Among 15 crystals of three elements, I looked for one with an elastic constant C11 of 173.8 GPa (within 20.0 GPa), calculating candidates one by one with PBEsol in VASP 6.6.1. The table below gives the mean nearest-neighbour distance of the candidates, taken from earlier calculations.

| candidate | mean nearest-neighbour distance (Å) |
|---|---|
| AlCuRh2 (P4/mmm) | 2.55 |
| SrInSn (P6_3/mmc) | 3.05 |
| AlCu2Ag2 (I4mm) | 2.57 |
| NaLaTe2 (R-3m) | 3.21 |
| BaAl2Te4 (I422) | 2.77 |
| HfVN2 (P-6m2) | 2.12 |
| BeNiPt2 (P4/mmm) | 2.53 |
| YClO (P4/nmm) | 2.49 |
| NiCuRu (I4mm) | 2.51 |
| Li2AlRh (F-43m) | 2.57 |
| K3TaO8 (I-42m) | 1.84 |
| Zn3BeS4 (P3m1) | 2.24 |
| Zr2GaC (P6_3/mmc) | 2.45 |
| Zn2BeS3 (R3m) | 2.20 |
| IrSnO4 (I4_1md) | 2.00 |

Among crystals of three elements, a larger mean nearest-neighbour distance has generally gone together with a lower elastic constant C11 in earlier results. The selection here is guided accordingly.

Starting with NiCuRu, the result is 358.0 GPa. The value is too high. Moving to a larger mean nearest-neighbour distance, the next candidate was BaAl2Te4, with 2.77 Å, and it gave 38.4 GPa. That is too low, so the next candidate should have a smaller mean nearest-neighbour distance: BeNiPt2, at 2.53 Å. It gave 374.5 GPa. Since the result is above the target, I chose a crystal with a larger mean nearest-neighbour distance, namely AlCu2Ag2 (2.57 Å), which gave 154.5 GPa. With this result, the crystal sought has been found, after four runs.